### Target mean nearest-neighbour distance of Sc2In (P6_3/mmc): scan over thickness of a film with (10-10) faces

Calculations with PBEsol in Quantum ESPRESSO were run for Sc2In (P6_3/mmc) to find the thickness of a film with (10-10) faces giving a mean nearest-neighbour distance of 2.934 Å, within 0.001 Å. The available settings were 4.3, 8.6, 13 and 17.3 Å, and no runs were made at other values.

We started at 4.3 Å, which gave 2.918 Å.
The first result, obtained at the end of the available range, was too low. Only one direction was left to search, and 8.6 Å was tried next. It gave 2.924 Å.
Going further in the same direction, we ran the calculation at 17.3 Å and obtained 2.934 Å.
This met the requirement, and no further runs were made.

The following table records every run, in the sequence in which it was done.

<table>
<tr><th>thickness (Å)</th><th>mean nearest-neighbour distance (Å)</th></tr>
<tr><td>4.3</td><td>2.918</td></tr>
<tr><td>8.6</td><td>2.924</td></tr>
<tr><td>17.3</td><td>2.934</td></tr>
</table>